**Finding the strain along [100] under uniaxial stress that gives HfTi2CN2 (Imm2) its target density**

At which strain along [100] under uniaxial stress does the density of HfTi2CN2 (Imm2) hit 8.47 g/cm³, within 0.01 g/cm³? We find out by running PBEsol calculations in Quantum ESPRESSO 7.5. Keep in mind that the calculations can only be done at -1, -0.5, 0, +0.5 and +1 %.

We start at 0 % and get 8.45 g/cm³.

So far the result is too low. We know that stretching a crystal usually lowers its density, so that points to -0.5 % as the next setting. It gives 8.47 g/cm³. The search ends here, since this is within the tolerance. Total: two runs.